We want the biaxial strain in the (110) plane at which Fe (bcc) has a density of 8.35 g/cm³, with a tolerance of 0.01 g/cm³. Each run is a PBEsol calculation in GPAW. Runs can be done at 0, +1, +2 and +3 %, and at no other setting.

The first setting tried is 0 %, which gives 8.45 g/cm³. At this point the result is too high. It is known that stretching a crystal usually lowers its density. Applying this, the next setting is +2 %, and the run gives 8.25 g/cm³. The linear estimate from the last two runs is about +1.0 %. At +1 %, the nearest available setting, the result is 8.35 g/cm³. This result is within the tolerance, and the search ends after three runs.

All runs from this section are collected in the following table, in the order they were carried out.

| strain (%) | density (g/cm³) |
|---|---|
| 0 | 8.45 |
| 2 | 8.25 |
| 1 | 8.35 |